Our question is simple to state: what shear strain between [001] and [100] brings the maximum zone-centre phonon frequency without LO shift of In2AsP (P-4m2) to 303.0 cm⁻¹, to within 0.4 cm⁻¹? Calculations with r2SCAN in VASP will tell us. Runs are available at 0, +2.25, +4.5 and +6.75 % and at no other settings.

Our starting point is 0 %, which gives 297.3 cm⁻¹. The value from the first run, made at the end of the range, is too low. The remaining settings all lie on one side, so +2.25 % comes next. It yields 300.0 cm⁻¹. From a linear estimate through the last two runs we get about +4.8 %, so we run at the nearest available setting, +4.5 %. It gives 302.9 cm⁻¹. That result is close enough to 303.0 cm⁻¹, and we can stop.

The table below lists every run described above, in the order in which it was made.

```
strain (%)  max. phonon at Γ, no LO shift (cm⁻¹)
0                                          297.3
2.25                                       300.0
4.5                                        302.9
```